Screening crystals of the CsCl type by Young's modulus

Using RPBE in SIESTA 5.4.2, I calculate the Young's modulus of one candidate at a time until one of 8 crystals of the CsCl type reaches 265 GPa, within 7 GPa.

The table shows the mean nearest-neighbour distance of the candidates, taken from earlier calculations.

```
candidate  mean nearest-neighbour distance (Å)
ScCd                                    3.0959
ScAl                                    2.9478
ScPt                                    2.8832
AlCo                                    2.4881
FeCo                                    2.4912
AlRu                                    2.6165
AlIr                                    2.6219
ScAg                                    3.0060
```

Among crystals of the CsCl type, a larger mean nearest-neighbour distance mostly goes with a lower Young's modulus, as earlier results show. This tells me which candidate to try.

The first candidate is ScAg. Its Young's modulus comes out as 91 GPa. Too low, so the next candidate should have a smaller mean nearest-neighbour distance. I pick AlCo, with 2.4881 Å, which gives 260 GPa. This is the crystal I was looking for, so the search ends here.